# Determination of the pressure that gives Si2GeSnO8 (P3) a specified lattice parameter c

At which pressure does the lattice parameter c of Si2GeSnO8 (P3) come to 9.266 Å, within 0.004 Å? Calculations with PBE, performed in VASP, are used to answer this. Calculations are available only at the following settings: 0, 2, 4, 6 and 8 GPa.

At 0 GPa, the initial run gives 9.288 Å. The value so far is too high. Since pressure usually shortens the lattice parameters, the next run uses 2 GPa, which gives 9.265 Å. The result is close enough to the target, and the search stops after two runs. If interpolated between the runs, exactly 9.266 Å would correspond to approximately 1.91 GPa.